The question considered here is which share of N replaced by C brings the lattice parameter c of TaMoN2 (Pmm2) to 2.941 Å, to within 0.005 Å. It is answered by calculations in the unnamed plane-wave code with HSE06. Runs were possible at 0, 16.7, 66.7, 83.3 and 100 % only, and the discussion below is confined to these settings.

As a starting point, the calculation at 0 % gives 2.891 Å. The value obtained at the extreme setting used first is too low. This leaves only the settings on one side to be examined, beginning with 66.7 %, for which the calculation gives 2.932 Å. A straight line through the last two results reaches the target at about 81 %. The nearest available setting is 83.3 %, which gives 2.957 Å. It follows that none of the available settings satisfies the criterion. The target of 2.941 Å lies between the values obtained at 66.7 % and 83.3 %, two neighbouring settings, but each deviates by more than the tolerance. The smaller deviation belongs to 66.7 %, at 2.932 Å. By linear interpolation, the target would be reached at approximately 73 %.